Crystals of space group Cm screened by maximum zone-centre phonon frequency without LO shift

Which of 9 crystals of space group Cm has a maximum zone-centre phonon frequency without LO shift of 391.65 cm⁻¹, within 20.00 cm⁻¹? The maximum zone-centre phonon frequency without LO shift is calculated with SevenNet-0+D3(BJ) in SevenNet, one candidate at a time.

The bulk modulus of each candidate is known from earlier calculations:

\begin{tabular}{lr}
\hline
candidate & bulk modulus (GPa) \\
\hline
La2SiGeO7 & 104.54 \\
Y2SiGeO7 & 129.34 \\
W2MoSe3S3 & 59.41 \\
Zn3CdO4 & 128.29 \\
Sc2Cd3SnO8 & 97.92 \\
Sc2SiGeO7 & 139.99 \\
Si3Ge3As2P4 & 45.43 \\
Al2InAs2P & 73.44 \\
In2Cd3GeO8 & 113.89 \\
\hline
\end{tabular}

The search relies on a trend seen in earlier results for crystals of space group Cm. Those with a higher bulk modulus mostly have a higher maximum zone-centre phonon frequency without LO shift.

The first candidate is Zn3CdO4. Its maximum zone-centre phonon frequency without LO shift comes out as 525.26 cm⁻¹.

The value lies above the target, so the next candidate needs a lower bulk modulus. In2Cd3GeO8, with 113.89 GPa, gives 709.68 cm⁻¹.

The value for In2Cd3GeO8 moved the wrong way. The rule of thumb based on the bulk modulus is only a guide, and the search continues. Since the value is too high, Al2InAs2P is chosen next for its lower bulk modulus, 73.44 GPa. It gives 400.22 cm⁻¹.

This crystal is the one that was looked for, and the search ends after three runs.